**Finding the strain along [001] under uniaxial stress that gives YRu2P2 (I4/mmm) the wanted density**

This entry tracks the search for the strain along [001] under uniaxial stress that brings the density of YRu2P2 (I4/mmm) to 7.64 g/cm³, within 0.01 g/cm³, using PBEsol calculations in VASP 6.6.1. Runs exist for -2, -1, 0, +1 and +2 % and for no other settings.

The search begins at 0 %, with a result of 7.69 g/cm³. The value so far is too high. Since stretching a crystal usually lowers its density, the next setting to try is +2 %, which gives 7.60 g/cm³. Going by a straight line through the last two runs, the target should be at about +1.1 %. Running at the nearest setting, +1 %, gives 7.64 g/cm³. That is within the tolerance, so the search stops here.